Among 10 crystals that contain magnesium, I want the one whose formation energy comes to −1.3073 eV/atom within 0.1000 eV/atom. The formation energy is calculated with MACE-MPA-0 in MACE 0.3.16, candidate by candidate. I collect the volume per atom of each candidate from earlier calculations in the table below.

\begin{tabular}{lr}
\hline
candidate & volume per atom (Å³) \\
\hline
Mg3PbTe2Se2 (Cm) & 32.66 \\
Mg3Cu5O8 (Pm) & 11.89 \\
MgZn4CdS6 (C2) & 21.56 \\
MgFeCo2 (P4/mmm) & 12.73 \\
MgZn2S3 (P-3m1) & 16.90 \\
LiMgBO3 (C2/c) & 9.48 \\
MgAl (R-3m) & 19.55 \\
MgCuO2 (R-3m) & 9.68 \\
Mg2TaAlO6 (Fm-3m) & 11.13 \\
Mg8Si2GeSn (I4/mmm) & 22.59 \\
\hline
\end{tabular}

My choice follows earlier results for crystals that contain magnesium, in which a larger volume per atom mostly came with a higher formation energy.

1. I begin with MgAl and get 0.0302 eV/atom.
2. Above target, so I go to LiMgBO3, with a smaller volume per atom of 9.48 Å³, and get −2.5591 eV/atom.
3. The linear estimate from the last two results is a volume per atom of roughly 14.35 Å³. The closest remaining candidate is MgFeCo2, at 12.73 Å³. Result: 0.0380 eV/atom.
4. Taking the last two results as a straight line, the target lies at a volume per atom near 11.05 Å³, so I calculate Mg2TaAlO6 (11.13 Å³) next: −2.6518 eV/atom.
5. Linear estimate: a volume per atom of about 11.93 Å³. Among the remaining crystals Mg3Cu5O8 comes closest at 11.89 Å³. It gives −1.3570 eV/atom.

This crystal meets the target of −1.3073 eV/atom, and the search is over.